## Biaxial strain in the (0001) plane and the in-plane stress of CoMo (R-3m)

The search described here concerns the biaxial strain in the (0001) plane at which the in-plane stress of CoMo (R-3m) attains -7.443 GPa, allowing a deviation of 0.700 GPa. It relies on calculations with PET-OMat-S, run in UPET. For this purpose, computations are limited to the values -1.5, -0.75, +0.75 and +1.5 %.

At +0.75 %, the first run produces a value of 2.969 GPa.

The result so far is too high. The relation that more stretching needs more tensile stress determines the side on which the search continues, and the calculation at -1.5 % yields -7.328 GPa.

The result is therefore close enough to the target of -7.443 GPa, and the search ends after two runs.